**Searching crystals that contain sulfur for a wanted minimum direct gap**

The question was which of 10 crystals that contain sulfur had a minimum direct gap of 2.96 eV, within 0.08 eV. We calculated the minimum direct gap one candidate at a time, with PBEsol in ABINIT. Earlier work had computed the mean nearest-neighbour distance for all candidates. The values follow.

```
candidate	mean nearest-neighbour distance (Å)
CdZnS2 (P-4m2)	2.38
PbSO3 (P2_1/m)	1.75
Cd5SnSe4S2 (P3m1)	2.61
CuInS2 (P6_3/mmc)	2.24
KAg2PS4 (I-42m)	2.32
AgGaS2 (I-42d)	2.34
InBiS3 (R3c)	2.60
GeS2 (I-42d)	2.23
In4SeS3 (Pm)	2.54
KLiH2S2 (P-4m2)	1.88
```

Earlier results for crystals that contain sulfur showed a pattern. Those with a larger mean nearest-neighbour distance mostly had a smaller minimum direct gap. This guided the choice. The first candidate was PbSO3. Its minimum direct gap came out as 3.25 eV. That was too high. So a crystal with a larger mean nearest-neighbour distance came next: KLiH2S2, with 1.88 Å. It gave 2.99 eV. This crystal met the target of 2.96 eV. The search ended.